The thickness of a film with (110) faces at which the band gap of SiSe2 (I-42d) reaches 1.83 eV within 0.01 eV is sought. It is determined by PBE calculations with GPAW 26.7.0. Runs are restricted to 6, 8, 10 and 12.1 Å, and no other settings can be used.

At 12.1 Å, a value of 1.97 eV is obtained.

The opening run at the outermost setting gave too high a value. The search was accordingly continued on the only side left, with 8 Å, for which 1.85 eV was obtained.

Continuing in the same direction, a run at 6 Å gives 1.82 eV.

With this, 1.83 eV is matched within the tolerance after three runs, and the search is closed.